## Picking a crystal with a given minimum direct gap from crystals of three elements

The question here is which of 12 crystals of three elements has a minimum direct gap of 2.59 eV, within 0.10 eV. We calculate the minimum direct gap for one candidate at a time with HSE06 in VASP. Earlier calculations give the volume per atom for each candidate:

| candidate | volume per atom (Å³) |
|---|---|
| ZnPbP2 (I-42d) | 23.9 |
| ScGaN2 (R-3m) | 10.4 |
| InAgO2 (P6_3/mmc) | 14.9 |
| MgIn2O4 (spinel) | 12.8 |
| ZrSO (P4/nmm) | 13.6 |
| HgPbSe2 (P-4m2) | 34.6 |
| CaTiO3 (I4/mcm) | 11.1 |
| CdPb4Te5 (C2/m) | 33.2 |
| Pb2SeS (P4/mmm) | 28.0 |
| Ca2AuAs (Heusler) | 24.0 |
| NbRuBi (half-Heusler) | 20.2 |
| ZrGeO3 (cubic perovskite) | 13.7 |

In earlier results for crystals of three elements, the crystals with a smaller minimum direct gap were mostly the ones with a larger volume per atom, so we use the volume per atom to guide the search.

We start with Ca2AuAs, which gives 0.33 eV.

That is too low, so we pick a crystal with a smaller volume per atom next: ScGaN2, whose volume per atom is 10.4 Å³. It gives 4.22 eV.

Drawing a straight line through the last two points, the target should be near a volume per atom of 16.1 Å³. We take InAgO2 (14.9 Å³), the nearest one left, and get 2.54 eV.

The result falls inside the tolerance, so this crystal is the one we were after.